The question is which biaxial strain in the (010) plane brings the mean nearest-neighbour distance of Al2InP3 (Pmm2) to 2.411 Å within 0.002 Å. It is answered by runs with GFN1-xTB in tblite 0.8.0. Runs are possible only at -3.6, -2.4, -1.2 and 0 %.

The first run is at 0 % and gives 2.423 Å. So far the value is too high. It is known that stretching a crystal usually moves its atoms apart. This points to −1.2 % as the next setting. The result is 2.412 Å. This matches the target of 2.411 Å within the tolerance. The search stops here.